**Finding a target minimum direct gap among crystals that contain cadmium**

We search among 10 crystals that contain cadmium for one with a minimum direct gap of 1.523 eV. A difference of 0.080 eV is allowed. Each candidate is calculated in turn with PW91 in VASP. The structures used here come from an earlier relaxation with PBEsol.

The table gives the known mean atomic mass of each candidate.

```json
[
  {"candidate": "ZnCd3Se4", "structure": "P3m1", "mean atomic mass (u)": 89.81},
  {"candidate": "CdHF", "structure": "half-Heusler", "mean atomic mass (u)": 44.14},
  {"candidate": "ZnCdSe2", "structure": "P3m1", "mean atomic mass (u)": 83.93},
  {"candidate": "ZnCdSeS", "structure": "R3m", "mean atomic mass (u)": 72.21},
  {"candidate": "CdHgS2", "structure": "P3m1", "mean atomic mass (u)": 94.28},
  {"candidate": "CdPtH6", "structure": "R-3", "mean atomic mass (u)": 39.19},
  {"candidate": "Mg2Cd3Te5", "structure": "Imm2", "mean atomic mass (u)": 102.38},
  {"candidate": "Zn6Cd2SeS7", "structure": "P3m1", "mean atomic mass (u)": 57.53},
  {"candidate": "Zn5CdTe5S", "structure": "P3m1", "mean atomic mass (u)": 92.45},
  {"candidate": "ZnCd7S8", "structure": "P3m1", "mean atomic mass (u)": 69.30}
]
```

Earlier results for crystals that contain cadmium show a pattern. Those with a higher mean atomic mass mostly have a smaller minimum direct gap. We use this to choose the next candidate.

First we calculate ZnCd7S8. Its minimum direct gap is 1.253 eV. This is too low. So we pick a crystal with a lower mean atomic mass: CdHF, with 44.14 u. It gives 2.349 eV. A linear estimate through the two most recent results gives a mean atomic mass of about 63.10 u. Of the candidates still available, Zn6Cd2SeS7 lies nearest at 57.53 u, and its result is 1.398 eV. This search finds no crystal. The results so far suggest a mean atomic mass between 44.14 u and 57.53 u. The rule of the search suggests the same. But no candidate left to try lies in that range. Of all results, Zn6Cd2SeS7 came closest, at 1.398 eV.